### Matching a desired effective hole mass within a set of crystals that contain tin

This section shows how to search a set of 10 crystals that contain tin for an effective hole mass of 0.7 mₑ, within 0.1 mₑ. The effective hole mass of each candidate is calculated in turn with PBEsol in VASP 6.6.1. The geometry of each crystal was fixed in advance by a relaxation with PBE. For each candidate, the band gap is known from earlier calculations and is shown below.

```
candidate      structure  band gap (eV)
La2SnPbO6            R-3          2.492
SnSiO4            C222_1          2.883
HfZn2SnO6             R3          2.422
Zn4SiGe2SnN8          P1          1.501
Cs2SnPbICl5         Pmmm          1.114
SiSnC2            P6_3mc          1.029
Zn2GeSnN4             Pc          0.737
HfSi4Ge2SnO16         C2          3.679
HfSi2SnO8           Cmmm          2.479
Ti2Sn3O10           Cmmm          1.534
```

It helps to know a trend seen in earlier results for crystals that contain tin: a larger band gap usually comes with a larger effective hole mass. We rely on this trend when picking candidates.

Our starting candidate is Cs2SnPbICl5, whose effective hole mass is found to be 0.1 mₑ.

This is too low, so we next choose a crystal with a larger band gap: Zn4SiGe2SnN8, whose band gap is 1.501 eV. It gives 0.5 mₑ.

The last two results define a straight line, which reaches the target at a band gap of approximately 1.694 eV. The remaining candidate nearest to this is Ti2Sn3O10, with 1.534 eV, and it gives 1.7 mₑ.

In summary, the search closes without a result. The results so far and the guiding rule point to a band gap between 1.501 eV and 1.534 eV, but no untried candidate lies in that range. Across three runs, the closest value was 0.5 mₑ, obtained for Zn4SiGe2SnN8.